### Search among crystals that contain selenium for a target Debye temperature

Target: a Debye temperature of 156.2 K (within 5.0 K) among 15 crystals that contain selenium. Candidates are calculated one at a time with PBE+D3 using SIESTA 5.4.2.

The following values of volume per atom come from earlier calculations on the candidates.

```
candidate,structure,volume per atom (Å³)
MgSe,rock salt,20.7
Zn3CdSe4,P3m1,24.6
Cd2SeS,R3m,27.0
ZnCdSeS,P3m1,23.6
Mg2SeS,R3m,24.7
Na2Ag2TeSe,P4mm,23.4
K2Ag2TeSe,P4mm,28.3
Zn2TeSe,P3m1,26.4
ZnCu2GeSe4,I-42m,22.1
Cd4TeSe3,P-43m,29.7
Zn4TeSe3,P-43m,24.0
Ga2CdSe4,I-4,26.1
Li2Ag2TeSe,P4mm,20.0
Mg4TeSe3,P-43m,28.1
CdSe,wurtzite,28.8
```

Within crystals that contain selenium, earlier data link a larger volume per atom with a lower Debye temperature in most cases. This guides the choice, and the rule is not applied beyond crystals that contain selenium. A first calculation for Cd4TeSe3 yields 140.1 K. Too low: the search moves to a smaller volume per atom, choosing K2Ag2TeSe (28.3 Å³). The result is 162.9 K. Drawing a straight line through the last two results gives a volume per atom near 28.7 Å³. CdSe, with 28.8 Å³, is the closest left and gives 158.7 K. The search stops here, since this crystal meets the target. Total: three runs.